Worked exercise: using PBEsol in VASP, determine the biaxial strain in the (001) plane for which the volume per atom of Ga2InN3 (Cm) equals 12.955 Å³ to within 0.050 Å³. Only the settings -3, -1.5, 0, +1.5 and +3 % can be computed. Intermediate values are not available.

Starting at 0 %, the result is 12.677 Å³. As the current value is too low and stretching a crystal usually gives it more volume, the search moves to +3 %. This gives 13.213 Å³. The straight line through the last pair of points crosses the target at about +1.6 %, so the next run is at +1.5 %, the nearest setting. It yields 12.946 Å³. This meets the target of 12.955 Å³ within the tolerance, and the search ends after three runs.